Which of 10 films that contain tantalum reaches a work function of 4.650 eV, within 0.040 eV? To answer this, the work function is calculated with PBE in GPAW, one candidate after another.

The table below gives the mean nearest-neighbour distance of the candidates, taken from earlier calculations.

| candidate | crystal structure | film | mean nearest-neighbour distance (Å) |
|---|---|---|---|
| TaNbSi(11-20) | P3m1 | 8.4 Å | 2.51 |
| TaInS2(11-20) | P-6m2 | 5.0 Å | 2.54 |
| TaMo(010) | Cmmm | 11.6 Å | 2.75 |
| ZrTa4C5(010) | Immm | 9.0 Å | 2.17 |
| Ta2V3Si(10-10) | P6_3/mmc | 12.8 Å | 2.55 |
| Hf2TaNbC4(010) | C2/m | 8.1 Å | 2.18 |
| TaWMo(11-20) | P3m1 | 4.5 Å | 2.59 |
| TaMo2As3(001) | – | 10 Å, Ta at the surface | 2.52 |
| Ti3Ta2NbC6(100) | C2/m | 14.0 Å | 2.15 |
| TiTaRu2(110) | P4/mmm | 8.8 Å | 2.64 |

Earlier results for films that contain tantalum show that those with a larger mean nearest-neighbour distance mostly have a larger work function, and this trend guides the choice of candidates.

For the first candidate, Ti3Ta2NbC6(100), the result is 3.918 eV.

This falls short of the target, and the search therefore turns to a crystal with a larger mean nearest-neighbour distance, namely TaNbSi(11-20) (2.51 Å). Its result is 4.182 eV.

With the value too low, the next choice is TaMo(010), which has a larger mean nearest-neighbour distance of 2.75 Å and gives 4.633 eV.

This crystal thus meets the target of 4.650 eV, which concludes the search.